One candidate at a time, PBE+D3(BJ) runs in the unnamed code look for a crystal among 10 crystals of space group P2/m that contain sulfur with a bulk modulus of 44.79 GPa, within 0.20 GPa. Each candidate's mean nearest-neighbour distance, taken from earlier calculations:

```
candidate  mean nearest-neighbour distance (Å)
ZrPtSe2S2                                2.497
WSnS4                                    2.437
TiPtS4                                   2.408
HfTiSe2S2                                2.498
NbSbS4                                   2.493
ZrHf2TiS8                                2.497
HfPtS4                                   2.445
PtReS4                                   2.380
PtSnS4                                   2.430
In4Te3S3                                 2.689
```

Earlier results for crystals of space group P2/m that contain sulfur show that a larger mean nearest-neighbour distance mostly goes with a lower bulk modulus, which guides the choice.

1. The first candidate, PtReS4, gives 61.95 GPa.
2. The result is too high. Next comes HfTiSe2S2, whose mean nearest-neighbour distance is larger (2.498 Å). It gives 38.76 GPa.
3. A straight line through the last two results puts the target at a mean nearest-neighbour distance of about 2.467 Å. Of those left, HfPtS4 comes nearest (2.445 Å) and gives 40.93 GPa.
4. Since the result falls short of the target, the next candidate is chosen with a smaller mean nearest-neighbour distance. This is PtSnS4, with a mean nearest-neighbour distance of 2.430 Å, and its calculation yields 44.89 GPa.

This crystal fits the target, so the search stops here.